We require the share of Pt replaced by Ir that brings the lattice parameter b of Ni3Pd2Pt3Si4 (Pm) to 3.7790 Å (tolerance 0.0090 Å). Runs were made with the unnamed code at the PBE level. The settings that can be calculated are 0, 33.3, 66.7 and 100 %. Values in between cannot be run.

At 33.3 % the result is 3.7413 Å. The value is below the target. With only one point the direction is unknown, so we tried 66.7 %, which gives 3.7608 Å. A straight line through the last two runs suggests 98 %. The nearest setting that can be used is 100 %, giving 3.7836 Å. The result is within tolerance of the target of 3.7790 Å, and the search closes here.

The runs described above are listed below in the order in which they were carried out.

```
share replaced (%)   b (Å)
33.3                3.7413
66.7                3.7608
100                 3.7836
```